The question is which biaxial strain in the (0001) plane gives Pb2Bi2Se5 (P-3m1) a band gap of 0.383 eV, within 0.010 eV. It is answered by calculations with LDA, carried out in GPAW. The geometries were taken from an earlier relaxation with rev-vdW-DF2. Calculations are available only at the following settings: -2, -1, 0, +1 and +2 %.

The first setting tried is 0 %, and the value there is 0.337 eV.
Too low so far. To find out which way to move, a second run is made at −2 %, and it yields 0.433 eV.
A straight line through the last two runs reaches the target at about −1.0 %. The nearest available setting is −1 %, which gives 0.386 eV.
As this falls within the tolerance, the search is complete.